Which of 14 crystals of three elements has a minimum direct gap of 1.063 eV, within 0.100 eV? The minimum direct gap is calculated for one candidate at a time with PBEsol in SIESTA.

The table below lists the mean nearest-neighbour distance of the candidates, as obtained in earlier calculations.

```
candidate                   mean nearest-neighbour distance (Å)
ZrHfO4 (P-4m2)                                             2.07
Mg6ZnS7 (R-3m)                                             2.59
Li4BrN (R-3m)                                              2.12
Al4GaSb5 (Cm)                                              2.67
Na5LiF6 (C2/m)                                             2.23
Li2WO4 (spinel)                                            1.89
Ba2ZrS4 (I4/mmm)                                           2.66
TaSbO5 (I4mm)                                              1.90
Al2CO (P-6m2)                                              2.00
ZnSnO2 (Imma)                                              2.07
AlAuS2 (I-42d)                                             2.33
HfTi3O8 (Cm)                                               1.88
TlPbBr3 (cubic perovskite)                                 3.16
Al3Sb2As (I-4m2)                                           2.59
```

Earlier results for crystals of three elements show that those with a larger mean nearest-neighbour distance mostly have a smaller minimum direct gap. This tendency guides the choice among the candidates. A first calculation for Li2WO4 yields 4.599 eV. Because this is too high, the search moves to Al4GaSb5, a crystal with a larger mean nearest-neighbour distance of 2.67 Å. Its result is 1.116 eV. The search thus ends with this crystal, which meets the target within the tolerance.